### Finding the biaxial strain in the (001) plane that gives Pt3IrSi2Ge2 (Pm) a chosen mean nearest-neighbour distance

At which biaxial strain in the (001) plane does the mean nearest-neighbour distance of Pt3IrSi2Ge2 (Pm) reach 2.4555 Å, within 0.0004 Å? Calculations with PBE in VASP answer this. Calculations are available only at the following settings: 0, +1, +2 and +3 %.

Our starting point is 0 %, which gives 2.4465 Å. The value so far is too low. Since stretching a crystal usually moves its atoms apart, the next setting should lie on the side this indicates, so we try +2 %. It gives 2.4532 Å. From a straight line through the two most recent results, the target lies at about +2.7 %. So the next run is at +3 %, the nearest available setting. It gives 2.4555 Å. The search therefore ends after three runs, since the result is within the tolerance.